The task is to find the share of Te replaced by S at which YTlTe2 (R-3m) has a band gap of 1.29 eV, to within 0.02 eV. The calculations use PBEsol in VASP. The choice of settings is limited to 0, 25, 50, 75 and 100 %.

The first run, at 25 %, gives 0.77 eV.

This is too low, and one run does not show which way to go. A second run at 50 % gives 1.29 eV.

This falls within the tolerance. The search is complete after two runs.